The task: find one of 12 crystals of space group C2/m whose volume per atom is 13.21 Å³, within 0.30 Å³. We calculate candidates one by one with MACE-MPA-0 in MACE 0.3.16. We already know the mean atomic mass for each candidate:

| candidate | mean atomic mass (u) |
|---|---|
| Ta2Nb2CN3 | 75.2 |
| Ta2Mo3 | 129.9 |
| Ta4Nb2N3 | 105.7 |
| Ti2Ta4N3 | 95.7 |
| CoNiB2 | 34.8 |
| HfTi2Nb3N6 | 53.1 |
| ZrSiSn2O8 | 40.4 |
| Ca4TeCI2 | 69.2 |
| Sc3InN4 | 38.2 |
| FeRuBi2O6 | 67.1 |
| Mg2TiB6 | 17.9 |
| Sc4AlN5 | 27.7 |

For crystals of space group C2/m, earlier results link the two properties: when the mean atomic mass is higher, the volume per atom is mostly larger. We choose candidates with this in mind. Candidate one is Ta2Nb2CN3. The calculation gives 10.91 Å³. Below the target. Next comes Ta4Nb2N3, with a higher mean atomic mass of 105.7 u. It gives 13.66 Å³. A straight line through the last two results puts the target at a mean atomic mass of about 100.7 u. Ti2Ta4N3 comes nearest among those left, with 95.7 u. It gives 13.13 Å³. That matches the target of 13.21 Å³, and we stop here after three runs.